**Selecting from crystals of space group P2_1 by band gap**

Among 8 crystals of space group P2_1, which has a band gap of 4.665 eV, within 0.200 eV? We calculate the band gap for one candidate after another with rSCAN in VASP 6.6.1. Before the calculations, each structure was relaxed using PBEsol.

Each candidate's mean atomic mass, known in advance, is given below.

| candidate | mean atomic mass (u) |
|---|---|
| Cr2AlAs | 51.5 |
| CrFeSi2 | 41.0 |
| HfWO4 | 71.1 |
| YNbO4 | 41.0 |
| Co2SiGe | 54.6 |
| CaLiSnHO4 | 28.8 |
| Ru2SiGe | 75.7 |
| CaLiSiHO4 | 17.5 |

The choice is guided by a trend seen in earlier results for crystals of space group P2_1: a higher mean atomic mass mostly comes with a smaller band gap.

The first candidate is CrFeSi2. Its band gap comes out as 0.000 eV. The result is below target, so a lower mean atomic mass is called for. CaLiSiHO4 has 17.5 u and comes out at 5.629 eV. The result exceeds the target. We therefore choose CaLiSnHO4, whose mean atomic mass is higher (28.8 u), and obtain 3.207 eV. Result: no crystal found. The target was 4.665 eV, and by the guiding rule the mean atomic mass of a suitable crystal should lie between 17.5 u and 28.8 u. None of the candidates not yet tried has mean atomic mass in this interval. The nearest value obtained was 5.629 eV, for CaLiSiHO4.